The volume per atom of TiO2 (I4_1/amd) as a function of share of Ti replaced by Hf: search for the target value

The share of Ti replaced by Hf at which the volume per atom of TiO2 (I4_1/amd) reaches 12.632 Å³ within 0.100 Å³ is sought. It is determined by PBEsol calculations with VASP 6.6.1. Runs are restricted to 0, 25, 50, 75 and 100 %, and no other settings can be used.

The first run, at 0 %, gives 11.347 Å³. A result below the target was obtained at the very first setting, which lay at one end of the range. Only one direction was therefore left open, and 50 % was run next, giving 12.564 Å³. This result lies within the tolerance of the target value, so no further runs were made.